A density of 5.8 g/cm³, within 0.2 g/cm³, was sought among 11 crystals that contain lanthanum by calculating one candidate at a time with PBE in GPAW.

The following table gives the known mean atomic mass of every candidate.

<table>
<tr><th>candidate</th><th>mean atomic mass (u)</th></tr>
<tr><td>LaIn3 (Cu3Au type)</td><td>121</td></tr>
<tr><td>LaSn2Pb (P4/mmm)</td><td>146</td></tr>
<tr><td>KLaTi2O6 (I-42m)</td><td>37</td></tr>
<tr><td>LaLuAl2O6 (Imm2)</td><td>46</td></tr>
<tr><td>BaLaAlO4 (I4mm)</td><td>52</td></tr>
<tr><td>SrLaAlO4 (I4mm)</td><td>45</td></tr>
<tr><td>CaLaAlO4 (I4mm)</td><td>39</td></tr>
<tr><td>LaRh2B2C (I4/mmm)</td><td>63</td></tr>
<tr><td>LaOs3Si2 (P6/mmm)</td><td>128</td></tr>
<tr><td>NaLaSn2O6 (Fm-3m)</td><td>50</td></tr>
<tr><td>LaPt2B2C (I4/mmm)</td><td>94</td></tr>
</table>

In the search, use was made of the tendency, seen in earlier results for crystals that contain lanthanum, of a higher mean atomic mass to go mostly with a higher density.

The search was begun with CaLaAlO4, for which 5.2 g/cm³ was obtained. A crystal with a higher mean atomic mass was needed after this low value, and NaLaSn2O6, at 50 u, was calculated, giving 6.1 g/cm³. According to a linear estimate, a mean atomic mass of about 46 u is required. The nearest candidate left is LaLuAl2O6, at 46 u, which gave 7.1 g/cm³. The calculation for LaLuAl2O6 contradicted the rule of thumb by moving away from the target. Other factors besides the mean atomic mass are therefore involved, and the search was continued. A crystal with a lower mean atomic mass was needed after this high value, and SrLaAlO4, at 45 u, was calculated, giving 5.8 g/cm³. With this, the sought crystal was found after four runs in total.